For AlBAs2 (R3m), we search for the strain along [1-100] under uniaxial stress that gives a volume per atom of 18.99 Å³, with a tolerance of 0.02 Å³. The calculations use PBE in VASP 6.6.1. You can pick from 0, +1.2, +2.4 and +3.6 %, and no other settings are possible for the runs.

The first setting is 0 %, which gives 18.70 Å³. The result so far is too low. Since stretching a crystal usually gives it more volume, the next run uses +2.4 %, which gives 18.99 Å³. The result lies within the tolerance, which completes the search.